**A search over the biaxial strain in the (0001) plane for a chosen volume per atom of NaMo6Se8 (R-3)**

For NaMo6Se8 (R-3), the goal is a volume per atom of 21.0 Å³ within 0.1 Å³, and GFN1-xTB calculations in tblite are used to find the biaxial strain in the (0001) plane that achieves it. Runs were possible at -2.4, -1.2, 0, +1.2 and +2.4 % and at no other settings, which limits the question to these points.

Starting at 0 %, the calculation returns 20.2 Å³. The value so far was too low. Because stretching a crystal usually gives it more volume, the next run used +1.2 %, which gave 20.6 Å³. From the last two runs, a linear estimate puts the target at roughly +2.4 %. At +2.4 %, the closest setting available, the result is 21.0 Å³. This meets the target of 21.0 Å³ within the tolerance, and the search stops.

Taken together, the runs form the sequence shown in the table below, from first to last.

| strain (%) | volume per atom (Å³) |
|---|---|
| 0 | 20.2 |
| 1.2 | 20.6 |
| 2.4 | 21.0 |